Target: a Debye temperature of 856.23 K, within 10.00 K. Candidates: 8 crystals of space group P4/mmm. Method: optPBE-vdW in VASP, one candidate per run.

The following table gives the mean atomic mass of each candidate, known before the search.

```
candidate  mean atomic mass (u)
TiVN2                     31.71
SrAgO2                    56.87
MnGa2                     64.79
MnIn2                     94.86
InAuPd2                  131.16
InNi2Au                  107.29
InCu2Au                  109.72
MnAl2                     36.30
```

The search is guided by earlier results for crystals of space group P4/mmm, in which a higher mean atomic mass mostly came with a lower Debye temperature.

Run 1: InNi2Au, with a Debye temperature of 287.58 K.

The result falls short of the target. Next comes TiVN2, whose mean atomic mass is lower at 31.71 u. Result: 857.32 K.

This crystal is the one sought, and the search stops after two runs.